We search 11 crystals that contain antimony for one with a Fermi velocity of 2.7 ×10⁵ m/s, within 0.2 ×10⁵ m/s, and calculate the Fermi velocity with revTPSS in VASP for one candidate at a time.

The following table collects the volume per atom of the candidates from earlier calculations.

| candidate | volume per atom (Å³) |
|---|---|
| AlGaSbN (P-6m2) | 20.2 |
| CrSb (NiAs type) | 19.6 |
| AlSb (Cmcm) | 22.8 |
| MgPdSb (half-Heusler) | 20.6 |
| CdAgSb (half-Heusler) | 23.6 |
| SnSb (rock salt) | 28.3 |
| AlSb (rock salt) | 23.0 |
| TaGe2Sb (R3m) | 20.2 |
| MgPtSb (half-Heusler) | 20.6 |
| VGe2Sb (R3m) | 19.2 |
| MgAgSb (half-Heusler) | 22.8 |

Among crystals that contain antimony, a larger volume per atom mostly goes with a higher Fermi velocity, according to earlier results. The search uses this to pick candidates.

The first candidate is CdAgSb, and its Fermi velocity comes out at 9.1 ×10⁵ m/s. To bring the value down, we take VGe2Sb, a crystal with a smaller volume per atom of 19.2 Å³. The result is 2.6 ×10⁵ m/s. This crystal is the one the search looks for, so it ends here.